For GaN (wurtzite), we need the strain along [0001] under uniaxial stress at which its density comes to 5.968 g/cm³ within 0.005 g/cm³. We find it with PBE+rVV10L runs in VASP. We can run at -3, -2, -1 and 0 % only.

Starting at -1 %, the calculation yields 6.003 g/cm³. Next comes 0 %, chosen because stretching a crystal usually lowers its density and the value so far is too high. This run gives 5.967 g/cm³. The target of 5.968 g/cm³ is thus met within the tolerance after two runs. By interpolation, the setting for exactly 5.968 g/cm³ is about -0.03 %.